Goal: among 9 crystals that contain vanadium, find one whose density of states near the Fermi level is 1.11 states/eV per atom within 0.02 states/eV per atom. Method: PBE calculations in VASP 6.6.1, one candidate after another. The table below lists the volume per atom for each candidate. These values come from earlier calculations.

```
candidate        volume per atom (Å³)
ZrV3C4 (R-3m)                     9.9
V2N (CdI2 type)                  10.6
VCrS2O2 (Cmmm)                   13.2
TiNbVN3 (Imm2)                    9.8
LuVMo2 (P2/m)                    17.5
V3WC4 (Pm-3m)                     9.4
V2GeSn (P3m1)                    19.6
VGe2Sn (Pmm2)                    23.6
NbVO4 (Cmmm)                     11.2
```

Among crystals that contain vanadium, a larger volume per atom mostly goes with a higher density of states near the Fermi level, as earlier results show. We use this to choose among the candidates.

1. First, NbVO4 is calculated. The result is a density of states near the Fermi level of 0.56 states/eV per atom.
2. Too low. Following the rule of thumb, we pick V2GeSn, with a larger volume per atom of 19.6 Å³. The result is 1.12 states/eV per atom.

The result lies within the tolerance around the target, which makes this crystal the answer to the search.